Crystals with the wurtzite structure: screening by minimum optical phonon frequency

For 12 crystals with the wurtzite structure, the question is which one has a minimum optical phonon frequency of 78 cm⁻¹ within 5 cm⁻¹. Runs use vdW-DF-cx with SIESTA 5.4.2, one crystal at a time.

The following values of volume per atom come from earlier calculations on the candidates.

| candidate | volume per atom (Å³) |
|---|---|
| GaSb | 29.60 |
| GaN | 11.67 |
| ZnSe | 23.30 |
| LiF | 10.69 |
| LiCl | 21.43 |
| LiI | 33.73 |
| InN | 16.07 |
| GaP | 20.77 |
| BP | 11.92 |
| LiBr | 26.00 |
| SiSn | 27.69 |
| InP | 26.20 |

Earlier results for crystals with the wurtzite structure show that those with a larger volume per atom mostly have a lower minimum optical phonon frequency. This trend guides the choice of candidates, and it applies only to crystals with the wurtzite structure.

LiCl comes first and gives 66 cm⁻¹. Below target, so a smaller volume per atom is needed. InN, at 16.07 Å³, gives 79 cm⁻¹. The value lies within the tolerance, so this crystal is the answer to the search.